Calculations with r2SCAN in the unnamed code determine the biaxial strain in the (0001) plane at which GeO2 (P3_121) has a strain normal to the plane of 1.403 %, to within 0.100 %. The available settings are limited to -3, -1.5, +1.5 and +3 %.

Starting at +1.5 %, the calculation gives −0.691 %.

The value is too low. Since a crystal that is stretched in a plane usually gets thinner across it, the next setting is −1.5 %, which gives 0.683 %.

By a linear estimate the target lies at about −3.1 %. The next run is at the nearest available setting, −3 %: 1.389 %.

This is within tolerance. The search ends.